## Search among crystals that contain gallium for a given mean nearest-neighbour distance

The task is to find, among 13 crystals that contain gallium, one with a mean nearest-neighbour distance of 2.71 Å to within 0.03 Å. Candidates are calculated one by one with MACE-MPA-0 in MACE.

Each candidate's mean atomic mass, known beforehand, is given in the table below.

```
candidate      structure  mean atomic mass (u)
Ga4InSb5             R3m                100.25
Mn6AlGaC2          Fm-3m                 45.04
Al2Ga6As7N          P3m1                 63.17
Ga2In4SbAs2P3         Cm                 80.27
Ga3SbAs2            P2/m                 80.13
MgGaIn2            I-4m2                 80.92
YGa3N4              Cmmm                 44.26
LuGaO3               R3c                 58.54
GaIn3O6              R-3                 51.02
Ga3BAs4            P-43m                 64.96
V4AlGaB4            Cmmm                 34.37
Al3Ga2In3N8           Pm                 42.31
YGa4InN6            P3m1                 47.22
```

Among crystals that contain gallium, a higher mean atomic mass has mostly gone with a larger mean nearest-neighbour distance in earlier results, and the choice is guided by this. The search begins with Ga3BAs4, which gives 2.29 Å. The value lies below the target, so MgGaIn2, whose mean atomic mass of 80.92 u is higher, is calculated next, giving 3.18 Å. A linear estimate from the last two results places the target near a mean atomic mass of 72.49 u. The closest remaining candidate is Ga3SbAs2, at 80.13 u, which yields 2.69 Å. This crystal meets the target within the tolerance and is the one sought, found after three runs.